**Which biaxial strain in the (001) plane gives Ba2TiSnO6 (Pmm2) the band gap we want?**

At which biaxial strain in the (001) plane does the band gap of Ba2TiSnO6 (Pmm2) reach 1.71 eV, within 0.02 eV? We answer this with PBE calculations in the unnamed plane-wave code. The available runs cover -1.5, -0.75, 0, +0.75 and +1.5 %, and no other settings.

The first run, at 0 %, gives 1.81 eV. The result is too high, but a single run cannot tell us which way to move. A second run at -1.5 % gives 2.00 eV.

From a straight line through the last two points, the target should lie near +0.79 %. The closest setting we can use is +0.75 %, and there the result is 1.71 eV. This lies within the tolerance of the target, so no further runs are needed.